Finding the biaxial strain in the (0001) plane at which ScInPN (P3m1) has the desired density

The aim is to find the biaxial strain in the (0001) plane at which the density of ScInPN (P3m1) comes to 4.20 g/cm³, within 0.01 g/cm³. Calculations with PBE in CP2K are used for this. The available settings are limited to 0, +0.75, +1.5 and +2.25 %, and no runs can be made at other values.

The search begins at 0 %, with a result of 4.27 g/cm³.

As stretching a crystal usually lowers its density, and the present result is too high, the setting +1.5 % lies on the appropriate side. Its run gives 4.20 g/cm³. This value meets the tolerance, and no further runs are needed.